**Selection of lead-doped crystals by substitution energy**

The task is to identify which of 8 lead-doped crystals has a substitution energy of 5.30 eV, within 0.08 eV. The substitution energy is calculated for one candidate at a time with MACE-MPA-0 in MACE. The candidates and their change in volume per atom, as obtained in earlier calculations, are listed in the table below.

| candidate | crystal structure | defect | change in volume (%) |
|---|---|---|---|
| Ti | P6/mmm | Pb-doped, cell of 36 atoms | 0.71 |
| InNi3Sn2 | P6/mmm | Pb-doped, cell of 36 atoms | 0.61 |
| Sc3In2N5 | C2/m | Pb-doped, cell of 30 atoms | 2.26 |
| Au5Sn | R32 | Pb-doped, cell of 24 atoms | 1.11 |
| Au4SnBi | R3 | Pb-doped, cell of 24 atoms | -0.10 |
| AlCuSi2N4 | I-4 | Pb-doped, cell of 32 atoms | 4.48 |
| Mo3Sn | Pm-3n | Pb-doped, cell of 32 atoms | 0.37 |
| In3Sb2As | P3m1 | Pb-doped, cell of 24 atoms | 1.20 |

For lead-doped crystals, earlier results indicate that the substitution energy is mostly higher where the change in volume per atom is larger. This trend is used to select the next candidate.

The initial candidate is Pb-doped Au5Sn, which gives 0.36 eV.

Since the result falls short of the target, the next candidate should have a larger change in volume per atom. This is Pb-doped AlCuSi2N4 (4.48 %), which gives 5.26 eV.

The search is therefore complete, with this crystal as the result after two runs.